### Finding the share of O replaced by S that gives Si2SnO6 (C2) a chosen formation energy

Calculations with PBEsol in GPAW seek the share of O replaced by S at which the formation energy of Si2SnO6 (C2) equals -1.1243 eV/atom, within 0.1000 eV/atom. The possible settings are 0, 33.3, 50, 83.3 and 100 %. Values between them were not calculated.

At 50 %, the first result is -1.3494 eV/atom.

This lies below the target. To find the direction, a run at 83.3 % follows. It yields -0.7929 eV/atom.

The results for 50 % and 83.3 % lie on either side of the target of -1.1243 eV/atom. These two settings are neighbours, so no setting between them is available. Neither result is within the tolerance. The nearer one is 50 %, at -1.3494 eV/atom. A straight line between them gives about 63 %.